Which of 12 films with (10-10) faces comes to an ionisation energy of 6.701 eV, within 0.100 eV, was determined through successive PBE0@PBE calculations in GPAW 26.7.0, one candidate per run. All calculations start from geometries that had been relaxed with PBEsol. The table below lists the candidates together with their band gap, taken from earlier calculations.

| candidate | crystal structure | film | band gap (eV) |
|---|---|---|---|
| GaSb(10-10) | – | 8 Å, Sb at the surface | 1.739 |
| Cd4TeSe3(10-10) | – | 15 Å, Te at the surface | 1.962 |
| ZnS(10-10) | wurtzite | 6.6 Å | 4.335 |
| GaP(10-10) | wurtzite | 10.0 Å | 2.819 |
| K2Sn2SbAs(10-10) | – | 7 Å, Sb at the surface | 1.397 |
| Sr2MgH6(10-10) | P-3m1 | 18.7 Å | 3.150 |
| NaS(10-10) | P-62m | 11.0 Å | 2.154 |
| Ga2BN3(10-10) | – | 8 Å, B at the surface | 4.029 |
| CdPbS2(10-10) | R-3m | 5.8 Å | 2.533 |
| BeO(10-10) | wurtzite | 9.3 Å | 8.026 |
| AlP(10-10) | wurtzite | 16.7 Å | 3.209 |
| GaAs(10-10) | wurtzite | 6.9 Å | 2.369 |

Among films with (10-10) faces, a larger band gap has in earlier results mostly gone with a higher ionisation energy, which served as a guide in choosing the next candidate.

The search begins with GaSb(10-10), which gives 5.161 eV.

This is too low, so a crystal with a larger band gap is taken next: AlP(10-10), with a band gap of 3.209 eV. It gives 6.513 eV.

Since the value falls short of the target, the next candidate is Ga2BN3(10-10), whose band gap is larger at 4.029 eV. Its result is 7.145 eV.

The search ended without a match. Taken together, the results and the rule that guided the search place the sought crystal at a band gap between 3.209 eV and 4.029 eV, yet none of the remaining candidates falls within that interval. The closest value obtained was that of AlP(10-10), at 6.513 eV.